The target is a strain normal to the plane of 2.1 % for Re3MoTe4S4 (R3m), with a tolerance of 0.3 %. The setting varied is the biaxial strain in the (0001) plane. Each run uses PBE in VASP 6.6.1. Calculations are available only at -3, -1.5, +1.5 and +3 %.

A first calculation at -1.5 % yields 1.2 %. A result that is too low calls for a change of setting. The change is chosen because a crystal that is stretched in a plane usually gets thinner across it. -3 % is taken next. It yields 2.6 %. No setting meets the tolerance. The target of 2.1 % falls between the results for -3 % and -1.5 %. These two settings are neighbours. -3 % comes closest, at 2.6 %. Linear interpolation puts the target at about -2.5 %.